We look for the pressure that brings the density of Na2Te (antifluorite) to 3.6 g/cm³, allowing a deviation of 0.1 g/cm³. Each run uses AM05 in SIESTA 5.4.2. Runs are possible at 0, 2, 4 and 6 GPa and at no other setting.

The search begins with a run at 0 GPa, which gives 3.0 g/cm³. The value so far is too low. Since pressure raises the density, the next setting to try is 4 GPa, which gives 3.4 g/cm³. A straight line through the last two runs reaches the target at about 6.0 GPa. The nearest available setting is 6 GPa, which gives 3.6 g/cm³. The search is therefore complete after three runs, with the result within the tolerance.